Finding the strain along [100] under uniaxial stress that gives ReMoSe4 (Cm) a chosen density

At what strain along [100] under uniaxial stress does the density of ReMoSe4 (Cm) reach 8.28 g/cm³, within 0.01 g/cm³? We answer this with calculations using rev-vdW-DF2 in VASP. Only the following settings are available for runs: -3.6, -2.4, -1.2 and 0 %.

We begin at 0 % and obtain 8.14 g/cm³. Because stretching a crystal usually lowers its density, a result that is too low points toward −2.4 %. Running at −2.4 %, we obtain 8.28 g/cm³. This meets the target: at −2.4 % the value is 8.28 g/cm³, after two runs.